# Screening crystals of space group R3m for a target Young's modulus

Among 13 crystals of space group R3m, we look for one whose Young's modulus is 96 GPa, give or take 3 GPa, using PET-OMAD-S in UPET to calculate one candidate after another.

Each candidate's mean nearest-neighbour distance has been calculated before. The values are as follows.

| candidate | mean nearest-neighbour distance (Å) |
|---|---|
| Ca4In4Sb3As | 2.925 |
| TiCdBi2 | 2.850 |
| Zn2CdHgTe4 | 2.694 |
| Sn4Se3S5 | 2.610 |
| InB4Sb5 | 2.338 |
| ZnGeN2 | 1.873 |
| CuGePS | 2.214 |
| Zn2SeS | 2.349 |
| Hg2SeS | 2.568 |
| GaInP2 | 2.404 |
| NbGaGeC | 2.128 |
| Ge4Te3Se | 2.717 |
| K2Ba3SrCa2 | 4.115 |

A pattern from earlier results for crystals of space group R3m helps here: those whose mean nearest-neighbour distance is larger mostly have a Young's modulus that is lower.

For GaInP2, the first candidate, the result is 88 GPa.

Since the result is too low, the search turns to InB4Sb5, whose mean nearest-neighbour distance is smaller at 2.338 Å. Its result is 60 GPa.

Here the rule of thumb fails: InB4Sb5 takes the result away from the target. Clearly the mean nearest-neighbour distance is not the whole story, and the search goes on. Since the result is too low, the search turns to ZnGeN2, whose mean nearest-neighbour distance is smaller at 1.873 Å. Its result is 200 GPa.

A linear estimate from the last two results points to a mean nearest-neighbour distance near 2.218 Å. The closest remaining candidate is CuGePS, with 2.214 Å, and its result is 96 GPa.

That is close enough to the target to end the search, after four runs, with this crystal.